**Finding the pressure that gives CdGeAsN (P3m1) a target density**

Our aim is a density of 6.079 g/cm³ for CdGeAsN (P3m1), within 0.010 g/cm³. The setting to vary is the pressure, and each run is a PBEsol calculation in VASP 6.6.1. Runs can be done at 0, 1, 2 and 3 GPa, but not at any setting in between or beyond.

Our starting point is 2 GPa, which gives 6.011 g/cm³. So far the value is too low. Since pressure raises the density, the next setting to try is 3 GPa, which gives 6.078 g/cm³. That is close enough to the target of 6.079 g/cm³, so the search ends after two runs.